We search for the biaxial strain in the (100) plane that brings the volume per atom of LiZnSb (P4/nmm) to 21.139 Å³ within 0.020 Å³, using PBE in Quantum ESPRESSO. We can run calculations only at 0, +0.5, +1 and +1.5 %.

Starting at 0 %, the result is 20.970 Å³. The current result is too low, and stretching a crystal usually gives it more volume. The search therefore tries +0.5 % next and obtains 21.135 Å³. This lies within the tolerance around the target of 21.139 Å³, so the search stops after two runs.